Among 11 crystals of space group Cm, one with a minimum direct gap of 1.543 eV, within 0.080 eV, was sought. Each candidate was calculated in turn with PBEsol in VASP. Values of the volume per atom were available from earlier calculations for all candidates. They are collected in the table below.

| candidate | volume per atom (Å³) |
|---|---|
| Y3Al5N8 | 12.9 |
| Al2Ga2InN5 | 11.7 |
| Mg2Cd2SeS3 | 24.5 |
| MgZnCd2O4 | 14.0 |
| MgZnCd2S4 | 22.8 |
| MgZnCd2Se4 | 26.3 |
| Pb4TeSe2S | 28.9 |
| NbVWO8 | 13.3 |
| Mg2GeS2O2 | 15.1 |
| Cd2Bi2S4IBr | 25.2 |
| Hf3GeO8 | 13.0 |

Candidates were chosen using a trend seen in earlier results for crystals of space group Cm, where a larger volume per atom mostly came with a smaller minimum direct gap.

1. The first calculation, for Pb4TeSe2S, gave a minimum direct gap of 0.325 eV.
2. Being too low, this pointed to a crystal with a smaller volume per atom. The choice was MgZnCd2S4, with 22.8 Å³, and it gave 1.623 eV.

With this, the crystal matching 1.543 eV had been found, after two runs.